Finding the strain along [001] under uniaxial stress at which PbTe (rock salt) reaches a target density

Which strain along [001] under uniaxial stress gives PbTe (rock salt) a density of 7.912 g/cm³? We accept results within 0.020 g/cm³. The calculations use GPAW 26.7.0 with r2SCAN. Only a fixed set of settings can be used. These are -2.4, -1.2, 0, +1.2 and +2.4 %.

The first setting is 0 %. It gives 8.009 g/cm³. So far the result is too high. Because stretching a crystal usually lowers its density, the next setting is +2.4 %. It gives 7.840 g/cm³. Fit a straight line to the last two points. It predicts the target at about +1.4 %. So we try +1.2 %, which gives 7.923 g/cm³. That is within the tolerance, so the search stops here.